At which share of La replaced by Lu does the effective electron mass of LaAlO3 (cubic perovskite) reach 0.553 mₑ, within 0.005 mₑ? This is determined here through r2SCAN calculations in the unnamed code. Calculations are available only at the following settings: 0, 25, 50, 75 and 100 %.

Starting at 75 %, the value obtained is 0.489 mₑ. Since the value is too low and the direction is not yet known, 50 % is tried next. The result is 0.512 mₑ. On a linear estimate from the last two runs, about 5 % is required. The run at 0 %, closest to this, gives 0.556 mₑ. The target is thereby reached within the tolerance, which ends the search after a total of three runs.